Which of 13 crystals of two elements has a formation energy of -0.44 eV/atom, within 0.05 eV/atom? The formation energy is calculated for one candidate at a time, with PBE in ABINIT. Earlier calculations give the mean nearest-neighbour distance of each candidate. The table lists these values.

| candidate | mean nearest-neighbour distance (Å) |
|---|---|
| TiOs (CsCl type) | 2.680 |
| HfO2 (P4_2/nmc) | 2.067 |
| AuHg (NiAs type) | 2.841 |
| ZrTa (P4/mmm) | 2.920 |
| LiAu (NiAs type) | 2.692 |
| Si3Sn (P3m1) | 2.451 |
| Fe3Ge (Cu3Au type) | 2.583 |
| MoSi2 (P6_222) | 2.569 |
| NbP (WC type) | 2.547 |
| TiNb (CsCl type) | 2.830 |
| InCd (CsCl type) | 3.230 |
| ZnS (wurtzite) | 2.355 |
| Al4C3 (R-3m) | 1.976 |

For crystals of two elements, earlier results link the mean nearest-neighbour distance and the formation energy. A larger mean nearest-neighbour distance mostly means a higher formation energy. The choice of candidates follows this rule.

The first candidate is ZrTa. Its formation energy comes out at 0.21 eV/atom. Since the value is too high, we move to a smaller mean nearest-neighbour distance. The candidate is LiAu (2.692 Å), which gives -0.41 eV/atom. This crystal is the one we looked for. The search ends here.